Target: a volume per atom of 16.469 Å³ ± 0.005 Å³ for MgSnO2 (Imma), by adjusting the strain along [010] under uniaxial stress. Calculations: PBE+D3(BJ), the unnamed code. Runs are restricted to 0, +0.5, +1 and +1.5 %, and no other settings can be requested.

The first run, at +1.5 %, gives 16.502 Å³. The current result is too high, and stretching a crystal usually gives it more volume. The search therefore moves to +0.5 % and obtains 16.434 Å³. From a linear estimate the target lies at about +1.01 %. Running at the nearest setting, +1 %, yields 16.467 Å³. That is close enough to the target of 16.469 Å³, and no further runs are needed.